Selecting among crystals that contain nitrogen by band gap

This part of the data set looks for a crystal among 11 crystals that contain nitrogen whose band gap is 0.444 eV, to within 0.100 eV. Candidates are calculated one after the other with MS2 in GPAW. The calculations start from crystal structures that had previously been relaxed with PBE. The known mean atomic masses of the candidates are given in the table that follows.

| candidate | structure | mean atomic mass (u) |
|---|---|---|
| HfTi2CN2 | P-3m1 | 52.4 |
| B2AsN | P3m1 | 27.6 |
| Si3Ge3N8 | P-6 | 29.6 |
| Li2CN2 | I4/mmm | 10.8 |
| InN | wurtzite | 64.4 |
| GaIn2BN4 | Pm | 45.8 |
| Sc2AlBN4 | Cm | 23.0 |
| YAlN2 | R3m | 36.0 |
| ZrTaCN | R3m | 74.5 |
| LiZnN | half-Heusler | 28.8 |
| Li4IN | R-3m | 28.1 |

In earlier results for crystals that contain nitrogen, a smaller band gap mostly appears together with a higher mean atomic mass, and the search used this relation to decide which candidates to calculate.

Calculating ZrTaCN first yields a band gap of 0.000 eV.

Being below the target, this calls for a lower mean atomic mass. The next candidate is therefore InN, whose mean atomic mass of 64.4 u leads to 0.000 eV.

The result is too low. A crystal with a lower mean atomic mass is chosen next, namely HfTi2CN2, with 52.4 u, and the calculation gives 0.000 eV.

The value falls short, so YAlN2 is calculated next, as its mean atomic mass of 36.0 u is lower. This gives 1.932 eV.

From a straight line through the previous two points, the target should correspond to a mean atomic mass of about 48.6 u. The candidate nearest to this is GaIn2BN4, with 45.8 u, which gives 0.476 eV.

This crystal is the one that was looked for, and the search stopped here.